## Adjustment of the biaxial strain in its plane for a chosen minimum direct gap of MgCdCl4 (single layer)

This section determines the biaxial strain in its plane at which MgCdCl4 (single layer) has a minimum direct gap of 4.21 eV, to within 0.01 eV, using RPBE calculations in SIESTA. I could run the calculations only at the following settings: 0, +0.8, +1.6 and +3.2 %.

The first run, at 0 %, gave 4.25 eV.

Since the first result, taken at the outermost setting, was too high, only one direction was left to explore. The next run used +0.8 % and returned 4.21 eV.

Since this value lies within the tolerance, no further runs were needed, and the search took two runs in total.